The aim was to find which of 16 crystals of space group P4mm had a lattice parameter a of 5.6390 Å, within 0.0800 Å. The lattice parameter a was calculated with rVV10 in VASP 6.6.1, one candidate at a time.

The table below gave the known mean atomic mass of each candidate.

```
candidate   mean atomic mass (u)
ZrHfPb2O6                     78
BaSnO2                        72
CdSn3O4                       67
ZnSnO2                        54
Ni11Ge2Te4                    77
CdSnSe2                       97
Ca2Hg2SbAs                   113
CuSnO2                        54
ZrTiPb2O6                     65
CdSnS2                        74
Ca2In2SbAs                    84
In2CdSnO4                     66
CdCu2SnO4                     53
GeSnO2                        56
ZrSnPb2O6                     72
Cd2TeSe                      108
```

Among crystals of space group P4mm, a higher mean atomic mass had mostly gone with a larger lattice parameter a in earlier results, and the candidates were chosen accordingly. The first candidate was CdSnSe2, with a lattice parameter a of 5.3292 Å. This was too low, so a crystal with a higher mean atomic mass came next: Cd2TeSe, with 108 u. It gave 4.0744 Å. Cd2TeSe did not follow the expected trend. Its result lay further from the target, showing that more than the mean atomic mass mattered, and the search continued from there. Since the value was below the target, the search moved to a higher mean atomic mass with Ca2Hg2SbAs, at 113 u, which gave 5.6901 Å. With this result, the crystal that had been sought was found after three runs.